Which strain along [100] under uniaxial stress gives Ta2AsP (Imm2) a density of 11.49 g/cm³, within 0.01 g/cm³? We find out by calculation with PBE in GPAW. Runs are available only at 0, +0.75, +1.5 and +2.25 %.

The search starts at 0 %, which gives 11.58 g/cm³. At this point the value is too high. A known fact helps here: stretching a crystal usually lowers its density. It points the search toward +0.75 %. The value for +0.75 % is 11.55 g/cm³. A linear estimate from the last two runs points to about +2.25 %. The closest setting we can use is +2.25 %. The result there is 11.48 g/cm³. This meets the target within the tolerance. The search took three runs.